The mean nearest-neighbour distance of La4Y2O9 (R3) depends on the biaxial strain in the (0001) plane. We look for the setting that gives 2.324 Å, within 0.001 Å. Each run uses PBEsol in Quantum ESPRESSO. We restrict the search to the settings we can compute, which are -1, -0.5, 0, +0.5 and +1 %.

We begin with 0 %. This gives 2.327 Å.
Here stretching a crystal usually moves its atoms apart. Our result is too high, so -0.5 % is the sensible next step. It yields 2.324 Å.
We are within the tolerance now, and the search stops after two runs.